**On the strain along [100] under uniaxial stress required for a specified transverse strain in Ni3Cu3Sn2 (Pm)**

Calculations with r2SCAN in the unnamed plane-wave code are used to find the strain along [100] under uniaxial stress at which the transverse strain of Ni3Cu3Sn2 (Pm) matches -0.38 %, with a tolerance of 0.07 %. Runs were possible at -2, -1, +1 and +2 % only, and the discussion below is confined to these settings.

A first run is made at -1 %, yielding 0.37 %. At +2 %, the calculation gives -0.71 %. This setting was selected because the preceding value was too high and because a crystal that is stretched in one direction usually shrinks across it. Drawing a straight line through the two most recent results, the target would be met at approximately +1.1 %. The calculation is therefore made at +1 %, the nearest available setting, and gives -0.36 %. This is sufficiently close to the target value of -0.38 %, and the search ends here.